Ti2NiPtSi4 (Pm): adjusting the biaxial strain in the (001) plane to obtain a set mean nearest-neighbour distance

I wanted to know at which biaxial strain in the (001) plane the mean nearest-neighbour distance of Ti2NiPtSi4 (Pm) would come to 2.4166 Å, within 0.0009 Å. This was worked out with PBE calculations in GPAW 26.7.0. For this question, the available settings were -1.6, -0.8, 0, +0.8 and +1.6 %, and each run used one of these values.

At 0 %, the first calculation gave 2.4120 Å. At this point the value was too low. From physics, stretching a crystal usually moves its atoms apart. Following this, +0.8 % was run next and gave 2.4167 Å. This met the target of 2.4166 Å within the tolerance, so the search was complete. Interpolating between the runs, exactly 2.4166 Å would have been reached at about +0.783 %.